The aim of this series is to determine at which pressure the lattice parameter c of GaIn5As6 (P-4m2) reaches 18.39 Å, within 0.01 Å. Calculations with MACE-MPA-0 in MACE are used to answer this. Runs are possible at 0, 0.5, 1 and 1.5 GPa and at no other settings.

The initial run was made at 0.5 GPa and produced 18.34 Å.

Because pressure usually shortens the lattice parameters, a value that is too low indicates which side of the range to pursue. The run at 0 GPa was chosen on that basis and yields 18.39 Å. The search is therefore complete, having required two runs in total.